Question: which of these 10 sheets that contain arsenic reaches a band gap of 2.01 eV, within 0.07 eV? We answer it with r2SCAN+D3(BJ) in the unnamed code, one candidate per run. Earlier calculations give the mean nearest-neighbour distance of each candidate. The table lists them.

| candidate | form | mean nearest-neighbour distance (Å) |
|---|---|---|
| GeAsSe | single layer | 2.39 |
| As2Se3 | 3 layers | 2.40 |
| As2Te2S | parallel, Te over Te | 2.75 |
| Ga2AsI | single layer | 2.53 |
| As2Te3 | single layer | 2.69 |
| AsSe2 | single layer | 2.37 |
| Ge3As2P | single layer | 2.39 |
| Sn2AsPCl2 | single layer | 2.40 |
| ScAsTeSe2 | single layer | 2.73 |
| Hg3AsSe3SI | single layer | 2.51 |

We use a trend from earlier results. In sheets that contain arsenic, a larger mean nearest-neighbour distance usually comes with a smaller band gap.

We start with Ga2AsI. Its band gap comes out as 0.26 eV. The result is too low. Next comes a crystal with a smaller mean nearest-neighbour distance. We take AsSe2 (2.37 Å) and get 2.03 eV. The search ends here, after two runs. This is the crystal we looked for.